The question is which pressure brings the lattice parameter c of La2ScAlO6 (P4/mmm) to 7.7335 Å, within 0.0040 Å. Calculations with r2SCAN in VASP answer it. The available settings are 0, 2, 4 and 6 GPa. No others can be run.

First setting: 0 GPa. Result: 7.7621 Å. So far the result is too high. Since pressure usually shortens the lattice parameters, the next setting is 4 GPa. It gave 7.7112 Å. Fitting a straight line to the last two points puts the target at about 2.2 GPa. The run at 2 GPa, the nearest option, gives 7.7360 Å. This is within the tolerance. The search ends.